Crystals that contain boron: search by bulk modulus

This section searches 11 crystals that contain boron for a bulk modulus of 193.17 GPa within 5.00 GPa, calculating one candidate after another with PET-OMat-S in UPET 0.3.1.

Values of volume per atom for the candidates, from earlier calculations:

```
candidate         volume per atom (Å³)
ZrAg3B2 (P6/mmm)                14.679
MnCrB8 (C2/m)                    7.337
B4P3N (P-43m)                   10.246
MnCo2NiB2 (Cm)                   8.873
ZrTiNb2B8 (Cmmm)                 9.392
MnRhB2P2 (Pm)                   11.144
Mg2WB6 (P6/mmm)                  9.265
InB4Sb5 (Cm)                    21.100
Mg3FeB8 (Cmmm)                   8.923
VWB2 (Amm2)                      9.789
CoNiB2 (I-4m2)                   7.928
```

Rule from earlier results, limited to crystals that contain boron: a larger volume per atom mostly goes with a lower bulk modulus. This rule guides the choice.

1. The first candidate is ZrTiNb2B8, with a bulk modulus of 244.85 GPa.
2. The value is above the target, which calls for a larger volume per atom. MnRhB2P2, at 11.144 Å³, gives 189.68 GPa.

The tolerance is met, and this crystal is the one looked for. The search took two runs.